Which biaxial strain in the (100) plane brings the volume per atom of CeVO4 (I4_1/amd) to 14.82 Å³? We accept anything within 0.03 Å³. To find out, we run PBE in VASP. There are runs at -1.6, -0.8, 0, +0.8 and +1.6 %. Those are the only settings we can use.

We start at 0 %. The result is 14.66 Å³.
The value came out too low. What we know is that stretching a crystal usually gives it more volume. So +1.6 % is the sensible next step. It gives 15.01 Å³.
Use the last two points for a linear estimate. That gives about +0.73 %. The available setting nearest to it is +0.8 %, with 14.83 Å³.
That is close enough to the target. The search took three runs.

The table below lists every run described so far. They appear in the order in which they were done.

| strain (%) | volume per atom (Å³) |
|---|---|
| 0 | 14.66 |
| 1.6 | 15.01 |
| 0.8 | 14.83 |